A target formation energy among crystals that contain aluminium

Task: among 13 crystals that contain aluminium, find one whose formation energy is −0.628 eV/atom, within 0.100 eV/atom. The formation energy comes from r2SCAN calculations in VASP, done one at a time.

Earlier calculations give the mean nearest-neighbour distance for each candidate, as listed below.

```
candidate    structure  mean nearest-neighbour distance (Å)
AlGa3Cd2Se8         C2                                2.448
LaScAl2O6        P-3m1                                1.931
Al4CuIr           Pmmn                                2.506
ScAlO3              Cm                                1.887
AlCuS2           I-42d                                2.272
Ti4AlSi3        I4/mmm                                2.739
LaAl4Bi3O12      Im-3m                                2.038
Ga3AlN4           P3m1                                1.925
ScAlO3            Imma                                1.914
Al2Ir         I4_1/amd                                2.584
SrAl2Si2         P-3m1                                2.657
ScAlN2           I-42d                                1.959
LuAlO3             R32                                1.994
```

Earlier results for crystals that contain aluminium show that those with a larger mean nearest-neighbour distance mostly have a higher formation energy. This guides the choice of the next candidate. Ga3AlN4 is calculated first. The result is −0.927 eV/atom. The result is below the target. A crystal with a larger mean nearest-neighbour distance is next, LuAlO3 at 1.994 Å, and it gives −3.446 eV/atom. The rule of thumb fails for LuAlO3, whose result moved away from the target. The mean nearest-neighbour distance is only part of the picture. The search goes on. Since the value is too low, SrAl2Si2 is chosen next for its larger mean nearest-neighbour distance, 2.657 Å. It gives −0.359 eV/atom. A linear estimate through the last two points gives a mean nearest-neighbour distance of about 2.599 Å. The nearest candidate still untried is Al2Ir, at 2.584 Å, and it gives −0.633 eV/atom. That matches the target of −0.628 eV/atom, so this is the crystal sought. The search stops here.